Crystals of space group P4/mmm screened for transverse speed of sound

Which of 16 crystals of space group P4/mmm has a transverse speed of sound of 2.11 km/s within 0.10 km/s? Candidates are calculated one after the other with LDA in SIESTA 5.4.2. The following table lists the candidates with their mean atomic masses, which are known beforehand.

| candidate | mean atomic mass (u) |
|---|---|
| Zr2CN | 52 |
| CaSnTe2 | 103 |
| AuPd | 152 |
| HgCdSe2 | 118 |
| NiRu | 80 |
| ZnPd | 86 |
| ZrTiN2 | 42 |
| Cd2SO | 68 |
| Li6BrClO2 | 19 |
| Ba2ZrSnO6 | 58 |
| Y2PN | 56 |
| NaLiBr2 | 47 |
| ScInN2 | 47 |
| ScAlN2 | 25 |
| Al2Co | 38 |
| Al2NiRu | 53 |

For crystals of space group P4/mmm, earlier results indicate that a higher mean atomic mass mostly goes with a lower transverse speed of sound. The next candidate is chosen on this basis.

1. First run: ScInN2, with a transverse speed of sound of 4.32 km/s.
2. Above target. Next is CaSnTe2, with a higher mean atomic mass (103 u). Result: 2.18 km/s.

This meets the target of 2.11 km/s, so the search ends with this crystal after two runs.